The task was to set the share of As replaced by P so that CaAs3 (C2/m) had a mean nearest-neighbour distance of 2.60 Å, within 0.01 Å. Calculations with PBEsol in VASP answered it. The answer had to come from runs at 0, 16.7, 66.7, 83.3 and 100 %. Those were the only settings allowed.

The first run was at 16.7 %. It gave 2.53 Å. This was too low. With one run only, the direction was unknown. A run at 0 % gave 2.60 Å. The target was 2.60 Å, and this result fell within the tolerance. The search ended.